This section searches for the biaxial strain in the (0001) plane that gives La2Te2S (R-3m) a minimum direct gap of 2.708 eV, within 0.020 eV, using PBE0-1/3 in VASP 6.6.1. Before these calculations, the structures had been relaxed with HSE06+D3. Only the settings -3, -1.5, 0, +1.5 and +3 % can be used for runs.

At 0 %, the first calculation gives 2.984 eV. The result lies above the target. A second run at +3 % is needed to find the direction, and it gives 3.157 eV.

The linear estimate from the last two runs is about −4.8 %, so the next run is at −3 %, the nearest available setting. It gives 2.701 eV. The result is within the tolerance, which ends the search.